# Finding the share of Hf replaced by Al that gives HfRu (CsCl type) a target mean nearest-neighbour distance

At what share of Hf replaced by Al does HfRu (CsCl type) reach a mean nearest-neighbour distance of 2.58 Å, to within 0.01 Å? To find out, we run PBEsol calculations in VASP at several settings. The settings available for a run are 0, 33.3, 66.7 and 100 %, and nothing in between.

The first run, at 33.3 %, gives 2.65 Å. That is too high, and one run does not tell us which way to go, so we try 0 % next. It gives 2.77 Å. Going by a straight line through the two latest results, the target should be at roughly 53 %. So we take 66.7 %, the nearest available, and obtain 2.60 Å. Still short of the target after a step in the right direction. At 100 %, further along, the value is 2.58 Å. That is close enough to 2.58 Å, and the search ends after four runs.